Looking for the share of Ge replaced by Sn that gives SiGe2C (Pmn2_1) the wanted lattice parameter c

Task: tune the share of Ge replaced by Sn until SiGe2C (Pmn2_1) has a lattice parameter c of 5.39 Å, within 0.02 Å. All runs are PET-OMat-S in UPET. The available settings are limited to 0, 37.5, 50, 87.5 and 100 %, and the answer must be sought among these.

The first run, at 0 %, gives 5.00 Å.

First run was at the edge of the available settings, and the value fell short. That leaves only settings on one side to try. Running 37.5 % next: 5.09 Å.

Still not there, though the direction is right. At 87.5 % we get 5.33 Å.

Drawing a straight line through the last two points puts the target near 100 %. So next is 100 %: 5.38 Å.

That is within the tolerance, so the search stops here after four runs.